# Search for the biaxial strain in the (110) plane that gives ZnCu2SiTe4 (I-42m) the wanted strain normal to the plane

Calculations with r2SCAN (VASP 6.6.1) were used to establish which biaxial strain in the (110) plane brings the strain normal to the plane of ZnCu2SiTe4 (I-42m) to 2.287 %, with a tolerance of 0.200 %. At -3, -1.5, +1.5 and +3 %, and at no other setting, runs could be performed.

A value of 1.109 % is obtained in the first run, at -1.5 %. So far the result is too low, and a crystal that is stretched in a plane usually gets thinner across it. The search therefore moves to -3 %, where the value is 2.365 %. Since this is within the tolerance, no further runs are needed, and the search is complete after two runs. Exactly 2.287 % would correspond to about -2.91 %, as interpolation between the runs shows.